This example asks at which biaxial strain in its plane the ionisation energy of ZrS2 (single layer) equals 6.63 eV, to within 0.01 eV. We answer it by calculations in CP2K 2026.2 with PBE. Calculations are available only at the following settings: -2, -1, 0, +1 and +2 %.

At +1 %, the first calculation gives 6.61 eV. This is too low, and a single run does not show which way to go. So a second run is made at -1 %. It gives 6.47 eV. That moved away from the target. We therefore turn to the other side and run at +2 %, which gives 6.67 eV. The target of 6.63 eV lies between the results for +1 % and +2 %, which are neighbouring settings, but neither result is within the tolerance. The closer of the two is +1 %, at 6.61 eV. A straight line between the two results reaches the target at about +1.3 %.